I ask at which biaxial strain in the (11-20) plane the minimum direct gap of ZnS (wurtzite) reaches 2.705 eV, within 0.006 eV, and answer it with r2SCAN calculations in Quantum ESPRESSO 7.5. Before these calculations I relaxed the crystal structures with a different method, PBE. The available settings are limited to -3.6, -2.4, -1.2 and 0 %. No other settings can be run.

Beginning with 0 %, I get 2.587 eV. The first run used a setting at one end of the available range, and its result was too low. Only the settings on one side of it are left, so I run −2.4 % next. It gives 2.673 eV. Drawing a straight line through the two latest results, I expect the target at roughly −3.3 %. The nearest setting I can use is −3.6 %. It gives 2.705 eV. The result falls inside the tolerance, and I stop the search at this point.